### Matching a desired ionisation energy within a set of films that contain scandium

Which of 11 films that contain scandium reaches an ionisation energy of 3.5 eV, within 0.1 eV? To answer this, I computed the ionisation energy of one candidate at a time with PBE in SIESTA.

Table 1 lists the band gap of each candidate, taken from earlier calculations.

| candidate | crystal structure | film | band gap (eV) |
|---|---|---|---|
| ScAlN2(11-20) | R-3m | 7.6 Å | 0.7 |
| Sc2BiBrO4(101) | P4/mmm | 7.2 Å | 2.8 |
| Y2ScBiN4(11-20) | – | 8 Å, Bi at the surface | 1.4 |
| ScTaO4(010) | C2/c | 5.4 Å | 3.6 |
| Sc2BiN3(010) | Immm | 7.2 Å | 0.5 |
| Y2ScNbO7(010) | Cm | 14.4 Å | 3.7 |
| Cs2ScInF6(110) | Fm-3m | 10.0 Å | 3.2 |
| CuScO2(11-20) | P6_3/mmc | 8.1 Å | 2.2 |
| ScInN2(010) | Pmmn | 6.9 Å | 1.2 |
| ScInO3(001) | C2/m | 13.1 Å | 2.4 |
| Sc5InN6(100) | C2/m | 9.6 Å | 0.6 |

Among films that contain scandium, a larger band gap has in earlier calculations mostly gone together with a higher ionisation energy, and I relied on this to choose the next candidate.

1. The first candidate was Sc5InN6(100), for which I obtained an ionisation energy of 3.2 eV.
2. This is too low, so I turned to a crystal with a larger band gap: ScAlN2(11-20), whose band gap is 0.7 eV. It gave 3.5 eV.

This crystal is therefore the one I was looking for.